**Search over pressure for a target shortest interatomic distance of TaN (rock salt)**

The aim is a shortest interatomic distance of 2.147 Å for TaN (rock salt), within 0.003 Å, and the pressure needed for it is determined by calculation (PBEsol, the unnamed code). For this question, results can be obtained at -2, -1, 0, 0.9, 2.1, 4.5, 9, 15, 22.5 and 30 GPa only.

A first run was made at 2.1 GPa, giving 2.183 Å. The result so far is too high. Given that pressure usually brings the atoms closer together, the appropriate next setting is 30 GPa, and the value obtained with it is 2.136 Å.

A straight line through the last two runs reaches the target at about 23.47 GPa. The nearest available setting, 22.5 GPa, was run next and gave 2.147 Å. The result lies within the tolerance of the target, and no further runs are made. In total, three runs were required.

A summary of all runs is given below, arranged in the order of their execution.

```
pressure (GPa)  shortest distance (Å)
2.1                             2.183
30                              2.136
22.5                            2.147
```